At which thickness of a film with (001) faces does the electron affinity of Ta2O5 (C2/c) reach 5.22 eV, within 0.04 eV? We answer this with PBEsol calculations in SIESTA. All crystal structures had been relaxed with r2SCAN before these calculations. Calculations exist for 5.4, 8.1, 10.7 and 13.4 Å and for no other settings.

At 5.4 Å, the first run gives 4.58 eV. After a first run at the end of the range that came out too low, only one direction is left. 8.1 Å gives 5.10 eV. That is closer, but not there yet. Going further, to 10.7 Å, gives 5.24 eV. The result meets the tolerance. We stop here.

All runs described above are listed here in order.

```
thickness (Å),electron affinity (eV)
5.4,4.58
8.1,5.10
10.7,5.24
```